Calculations with UPET at the PET-OMAD-S+D3(BJ) level are employed to determine the biaxial strain in the (0001) plane at which the mean nearest-neighbour distance of LaGaO3 (R-3c) equals 2.0436 Å within 0.0020 Å. It should be kept in mind that the available settings are limited to -1.2, 0, +1.2 and +2.4 %.

The search begins at +2.4 %, where the result is 2.0833 Å.

The result so far was too high, and since stretching a crystal usually moves its atoms apart, the next run used 0 %, which gave 2.0580 Å.

On a linear estimate the target lies at about −1.4 %, and at −1.2 %, the nearest setting available, one obtains 2.0433 Å.

This lies within the tolerance, and the search ended there.